The task in this entry is to find, among 9 crystals of space group P4/mmm, one whose mean nearest-neighbour distance is 2.1650 Å within 0.0200 Å. Each candidate is calculated separately with AM05 in VASP. Known beforehand is the mean atomic mass of each candidate. It is listed here.

| candidate | mean atomic mass (u) |
|---|---|
| Sr2ZrSnO6 | 48.1 |
| TaNbRu2 | 119.0 |
| TaPtSi2 | 108.0 |
| CoPt | 127.0 |
| Fe3Co2Ni | 57.3 |
| Ti5Ir3 | 102.0 |
| InPbSe2 | 120.0 |
| FePd | 81.1 |
| Sr2ZrRuO6 | 46.4 |

The choice is guided by a trend seen earlier for crystals of space group P4/mmm. Where the mean atomic mass is higher, the mean nearest-neighbour distance is mostly larger as well.

InPbSe2 comes first and gives 2.9945 Å. The value exceeds the target. Next comes Sr2ZrRuO6, with a lower mean atomic mass of 46.4 u, and it gives 2.1541 Å. This crystal fits 2.1650 Å, and it ends the search after two runs.